The aim is to find the pressure at which the lattice parameter c of InBiSb2Te6 (R3m) reaches 58.0879 Å, within 0.0600 Å. Calculations with PBE+D3(BJ) in the unnamed plane-wave code answer this. The set of possible settings was limited to 0, 0.5, 1 and 2 GPa.

We begin at 0 GPa. The result is 59.2378 Å. The result so far is too high. It is known that pressure usually shortens the lattice parameters. The next run therefore uses 0.5 GPa. It gives 58.8784 Å. A straight line through the last two runs reaches the target at about 1.60 GPa. The nearest available setting is 2 GPa. It gives 58.1164 Å. This is close enough to the target value of 58.0879 Å. The search therefore ends.